### Finding a crystal with a target density of states near the Fermi level among crystals that contain rhenium

Here the search is over 10 crystals that contain rhenium for a density of states near the Fermi level of 0.52 states/eV per atom, allowing 0.02 states/eV per atom. The calculations are done one at a time with r2SCAN in VASP.

The mean nearest-neighbour distance values below come from earlier calculations, one for each candidate.

| candidate | mean nearest-neighbour distance (Å) |
|---|---|
| YRe2SiC (Cmcm) | 2.2025 |
| TaRe2WP4 (Amm2) | 2.4464 |
| ReW3 (R-3m) | 2.7172 |
| ReB2 (P6_3/mmc) | 1.9584 |
| RuRe2B2 (P4/mbm) | 2.1329 |
| RuRe3 (P2_1/m) | 2.6750 |
| OsRe2B2 (P4/mbm) | 2.1396 |
| GaAgRe2 (P4/mmm) | 2.6343 |
| BeReN2 (P6_3/mmc) | 1.9842 |
| NbRe2Mo (C2/m) | 2.7249 |

Earlier results show that, for crystals that contain rhenium, those with a larger mean nearest-neighbour distance mostly have a higher density of states near the Fermi level. The choice of candidates follows this.

Starting with GaAgRe2, the calculated density of states near the Fermi level is 0.85 states/eV per atom. That is too high, so the next candidate should have a smaller mean nearest-neighbour distance: RuRe2B2, with 2.1329 Å. It gives 0.56 states/eV per atom. The value is above the target. A crystal with a smaller mean nearest-neighbour distance is needed, so I took BeReN2 (mean nearest-neighbour distance of 1.9842 Å), and it gives 0.52 states/eV per atom. With this result the crystal counts as a match for 0.52 states/eV per atom, and no further candidates need to be checked.